We looked for a crystal among 11 crystals that contain scandium whose band gap is 1.66 eV, within 0.10 eV, calculating one candidate at a time using vdW-DF-C09 in SIESTA 5.4.2.

For reference, here is the volume per atom of every candidate, taken from previous calculations.

| candidate | structure | volume per atom (Å³) |
|---|---|---|
| ScNbP2Cl2 | Pm | 18.3 |
| NaScO2 | R-3m | 11.6 |
| ScIn3 | Cu3Au type | 22.3 |
| Sc2Ge2Se5 | P-3m1 | 23.5 |
| ScAlIn2O6 | R3 | 11.5 |
| LiScO2 | P6_3/mmc | 12.5 |
| MgSc2SiO6 | P-6m2 | 10.8 |
| ScAgGe | P-62m | 18.1 |
| Y2Sc3N5 | R-3m | 12.5 |
| KScNb2O6 | I-42m | 12.0 |
| YScIn2N4 | P2/m | 12.8 |

Earlier data on crystals that contain scandium point the way here. Those with a larger volume per atom mostly show a smaller band gap. First in line is ScNbP2Cl2. Its band gap is 0.00 eV. That is too low, so a crystal with a smaller volume per atom comes next: LiScO2, with a volume per atom of 12.5 Å³. It gives 3.72 eV. The result lies above the target. We therefore moved to a larger volume per atom and tried ScAgGe (18.1 Å³), which gives 0.00 eV. Since the value is too low, the next candidate should have a smaller volume per atom. That is YScIn2N4, at 12.8 Å³, and it yields 1.62 eV. This crystal meets the target of 1.66 eV and is the one we wanted. The search took four runs.